Selecting, from crystals that contain indium, a crystal of given shear modulus

Among 10 crystals that contain indium, one with a shear modulus of 133 GPa within 3 GPa is sought. Candidates are calculated one after the other with PBEsol using VASP 6.6.1.

The formation energy of each candidate is known from earlier calculations and is listed in the following table.

```
candidate          formation energy (eV/atom)
Ga2InN3 (P3m1)                          -0.35
AlIn3SbAs3 (P3m1)                       -0.16
AlIn3N4 (P-43m)                         -0.36
GaIn3SbP3 (Amm2)                        -0.17
ScGa2InN4 (P-42m)                       -0.68
LiIn2Pd (Heusler)                       -0.49
InAg2Au (P3m1)                          -0.01
YScIn2N4 (R-3m)                         -0.90
Sc3InN4 (C2/m)                          -1.50
InNO3 (R3m)                             -0.57
```

For crystals that contain indium, previous results suggest that the formation energy and the shear modulus tend to move in opposite directions: those with a higher formation energy mostly have a lower shear modulus. This serves as a guide in the present search. For InAg2Au, the first crystal considered, the shear modulus comes out as 26 GPa. The result is below the target, which points to a crystal with a lower formation energy. For YScIn2N4, with a formation energy of -0.90 eV/atom, the value obtained is 97 GPa. A linear estimate from the last two results puts the target near a formation energy of -1.35 eV/atom. The closest remaining candidate is Sc3InN4 (-1.50 eV/atom), which yields 135 GPa. As this value is within the tolerance of the target, the search is concluded, and this crystal is the one sought.